**Picking a crystal from crystals of space group P3m1 that contain selenium by its band gap**

We search 12 crystals of space group P3m1 that contain selenium for a band gap of 0.525 eV, within 0.100 eV, running PBEsol in VASP 6.6.1 for one candidate at a time. For each candidate, the mean atomic mass is known in advance:

\begin{tabular}{lr}
\hline
candidate & mean atomic mass (u) \\
\hline
BePbSeS & 82 \\
Mn2HgTe2Se & 107 \\
BeCd2SeS2 & 63 \\
InCuSeS & 72 \\
Mg3Se2S & 44 \\
ZnBe3Se2S2 & 39 \\
MnCoTeSe & 80 \\
Hg6Se5S & 136 \\
Mg4Te2SeS & 58 \\
MgCd7Se2S6 & 73 \\
BeCd3TeSe3 & 89 \\
Cd3SnTeSe3 & 103 \\
\hline
\end{tabular}

The choice is guided by earlier results for crystals of space group P3m1 that contain selenium, where a higher mean atomic mass mostly went along with a smaller band gap.

First up is Hg6Se5S, which gives 0.000 eV. Because the result is too low, Mn2HgTe2Se is calculated next. Its mean atomic mass of 107 u is lower, and it yields 0.000 eV. The result is below the target, which points to a crystal with a lower mean atomic mass. For BeCd3TeSe3, with a mean atomic mass of 89 u, the value obtained is 0.786 eV. The linear estimate from the last two results points to a mean atomic mass near 95 u. The nearest remaining crystal is Cd3SnTeSe3 (103 u), which gives 0.485 eV. This is the crystal we were looking for, so the search ends here.